At which strain along [111] under uniaxial stress does the maximum zone-centre phonon frequency without LO shift of BP (zinc blende) come to 817 cm⁻¹, within 1 cm⁻¹? Calculations with PET-OMat-S in UPET answer this. The available settings are limited to -1.5, 0, +1.5 and +3 %, and no runs are possible between or beyond them.

We start at 0 %, which gives 799 cm⁻¹.

This is too low, and one run alone does not show which way to go, so a second run is made at -1.5 %. It gives 817 cm⁻¹.

With this result inside the tolerance, the search for 817 cm⁻¹ is complete after two runs.